Point defects in crystals that contain silicon: screening for a given maximum gap near the Fermi level

This page records a search among 9 point defects in crystals that contain silicon for a maximum gap near the Fermi level of 0.6 eV (tolerance 0.1 eV). Calculations were done one by one with PBE in VASP. Earlier calculations already give the distance to the site's neighbours for all candidates. Here they are:

```
candidate   crystal structure                      defect  mean distance to neighbours (Å)
SiSnC2                 P6_3mc                      25% Bi                            2.526
SiGeSn2O8                Cmmm  Ga-doped, cell of 24 atoms                            2.008
SiGe3O8                  P2/m                    16.7% Al                            1.900
SiGeN2O                  P2_1  Sb-doped, cell of 30 atoms                            2.073
MgSiO3                   Imm2                      25% Al                            1.901
Si5SnC6                    R3   N-doped, cell of 24 atoms                            1.999
SiGe3N4O2                  P1  Se-doped, cell of 30 atoms                            2.398
SiC                    P6_3mc                    16.7% Sb                            2.390
Be2SiGeAs4                I-4  Al-doped, cell of 40 atoms                            2.455
```

Among point defects in crystals that contain silicon, a larger distance to the site's neighbours has mostly gone with a smaller maximum gap near the Fermi level in earlier results, so I let that guide which candidate to try. First candidate: N-doped Si5SnC6, with 2.4 eV. That is too high, so next is a crystal with a larger distance to the site's neighbours: SiC with 16.7% Sb, with 2.390 Å. It gives 0.6 eV. That matches the target of 0.6 eV within the tolerance, so this crystal is the one, found after two runs.